# Reaching a wanted bulk modulus in PdAs2 (C2/c) by adjusting the share of As replaced by P

The question for PdAs2 (C2/c) is this: at which share of As replaced by P does its bulk modulus come to 103.94 GPa, within 1.00 GPa? Calculations with LDA in the unnamed plane-wave code will tell us. The only settings at which we can run the calculation are 0, 25, 50 and 75 %.

We begin at 50 %, where the calculation yields 111.73 GPa. Since the result is too high and one point does not reveal the direction, we try 0 % next and obtain 97.20 GPa. By a linear estimate from the last two runs, the target should lie at about 23 %. The run at 25 %, the nearest setting available, gives 103.89 GPa. That falls within the tolerance, so no further runs are needed, and the search is complete after three runs.